### Matching a target c-axis phonon-limited resistivity at 300 K within crystals that contain palladium

This report follows a search among 11 crystals that contain palladium. The target is a c-axis phonon-limited resistivity at 300 K of 26 μΩ cm within 1 μΩ cm, and we calculate each candidate with PBEsol in the unnamed code.

For each candidate, the Drude plasma energy is already known from earlier calculations:

\begin{tabular}{lrr}
\hline
candidate & structure & Drude plasma energy (eV) \\
\hline
PdPtTe4 & P-3m1 & 5.23 \\
AuPdSn4 & P4/mmm & 6.75 \\
Pd3Mo & I4/mmm & 4.70 \\
PdRu & P4/nmm & 7.20 \\
Ag2AuPd & P-6m2 & 7.18 \\
V2Pd & P4/nmm & 4.56 \\
PdPt2 & I4/mmm & 7.70 \\
Hf2Pd & I4/mmm & 4.72 \\
InAu2Pd & P3m1 & 6.31 \\
Pd4SiGe & P4/mmm & 6.68 \\
Hf2Al3Pd & R-3m & 3.60 \\
\hline
\end{tabular}

Among crystals that contain palladium, a higher Drude plasma energy mostly goes with a lower c-axis phonon-limited resistivity at 300 K, according to earlier results. The search uses this to pick candidates.

The search begins with Hf2Pd. Its c-axis phonon-limited resistivity at 300 K is 17 μΩ cm.

We are below the target and move to a lower Drude plasma energy: Hf2Al3Pd, at 3.60 eV, yields 26 μΩ cm.

The result identifies this crystal as the one sought, which completes the search.